Goal: find the strain along [100] under uniaxial stress that gives In5As4P (I-4) a minimum direct gap of 0.24 eV, to within 0.01 eV. Method: SCAN in VASP. These calculations start from structures relaxed with LDA. Only -3, -2, -1 and 0 % can be used as settings.

Starting at 0 % gives 0.30 eV.

The first run used the setting at one end of the range, and its value came out too high. Only settings on one side remain, so −1 % is next. It gives 0.26 eV.

The value moved the right way. It is still short of the target. At −2 %, further on, it is 0.23 eV.

That is close enough to 0.24 eV. We stop here.

Between the runs, an interpolation puts exactly 0.24 eV at about −1.67 %.